Which of these 16 crystals that contain selenium has an effective hole mass of 0.205 mₑ, within 0.040 mₑ? To find out, we calculate the effective hole mass candidate by candidate, with rev-vdW-DF2 in VASP 6.6.1. The crystal structures were not relaxed with the same method. That step had already been done with PBE+D3(BJ).

Before starting, it helps to recall the band gap of the candidates, known from earlier calculations:

| candidate | structure | band gap (eV) |
|---|---|---|
| WMoSe2S2 | Pm | 0.711 |
| ZrSeS | P3m1 | 0.382 |
| ZrHfSeS5 | Pm | 0.635 |
| W2SeS3 | Pmn2_1 | 0.820 |
| HfSn2SeS5 | Cm | 0.403 |
| MoSeS | C2/m | 0.714 |
| Sn4Se5S3 | Pm | 0.475 |
| ScSbTe2Se | Cm | 0.362 |
| W2Mo2SeS7 | Pm | 0.747 |
| HfPtSe2S2 | P2/m | 0.427 |
| WMoTeSe3 | Pmn2_1 | 0.676 |
| AlIn3Se4 | P3m1 | 0.626 |
| WMo2Se3S3 | Cm | 0.701 |
| AlGa2In9Se12 | P31m | 0.364 |
| Nb2Se3SBr4 | Cm | 0.796 |
| Al2GaIn9Se12 | P31m | 0.488 |

To choose among the candidates, we use a trend seen in earlier results for crystals that contain selenium: those with a larger band gap mostly show a larger effective hole mass.

We begin with W2SeS3, which gives 0.683 mₑ.

We are above the target, and a crystal with a smaller band gap comes next: AlIn3Se4, at 0.626 eV. Its result is 0.186 mₑ.

The result lies within the tolerance, which makes this the crystal sought. No further candidates need to be checked.